Search over biaxial strain in the (0001) plane for InAgAsCl (P3m1): the volume per atom should come to 27.9 Å³ within 0.1 Å³. Calculations: r2SCAN+rVV10, VASP 6.6.1. Only the settings -2, -1, 0, +1 and +2 % are open for runs.

First run at 0 %: 27.6 Å³. The last result is too low, and stretching a crystal usually gives it more volume. The next run therefore uses +2 % and gives 28.2 Å³. The last two points put the target near +1.0 % on a straight line. Run at +1 %, the nearest available, gives 27.9 Å³. That lies close enough to the target of 27.9 Å³, and the search stops here after three runs.